The question was at which biaxial strain in the (0001) plane the mean nearest-neighbour distance of CdTe (wurtzite) reaches 2.8207 Å, within 0.0020 Å. I answered it with r2SCAN+rVV10 calculations in VASP. Keep in mind that the calculations can only be done at -0.8, 0, +0.8 and +1.6 %.

The first run, at 0 %, gave 2.8249 Å. With the current value too high, and given that stretching a crystal usually moves its atoms apart, the sensible next step was −0.8 %. It produced 2.8149 Å. Neither of the adjacent settings −0.8 % and 0 % gets within the tolerance, although 2.8207 Å lies between what they give. The best of them is 0 %, with 2.8249 Å. By linear interpolation the target would be reached at about −0.34 %, which is not one of the available settings.